**Finding the share of Zn replaced by Mg that gives ZnS (zinc blende) its target lattice parameter a**

This part of the work searches over share of Zn replaced by Mg for ZnS (zinc blende) until its lattice parameter a matches 5.577 Å to within 0.010 Å, using MACE-MPA-0 calculations in MACE 0.3.16. Runs are only possible at 0, 25, 50, 75 and 100 %.

Starting from 100 %, we get 5.707 Å.

A value that is too high from the very end of the range narrows things down to one side. Our next run therefore used 75 %, and it returned 5.641 Å.

The linear estimate from the two most recent runs is about 51 %, so we went to the nearest available setting, 50 %. That gives 5.575 Å.

That is within the tolerance, so the search ends here after three runs.